### Locating the biaxial strain in the (0001) plane that yields a desired strain normal to the plane for SrAl2Si2 (P-3m1)

This section locates the biaxial strain in the (0001) plane at which the calculated strain normal to the plane of SrAl2Si2 (P-3m1) equals −2.021 %, within 0.200 %. All runs use PET-MAD-S 1.6 in UPET 0.3.1. The accessible settings are restricted to -3, -1.5, +1.5 and +3 %.

Starting from +1.5 %, the calculation gives −0.956 %. The value obtained so far is too high. It is known that a crystal that is stretched in a plane usually gets thinner across it, so the search moves to +3 % and obtains −1.923 %. The search is complete after two runs, since this value matches the target within the tolerance.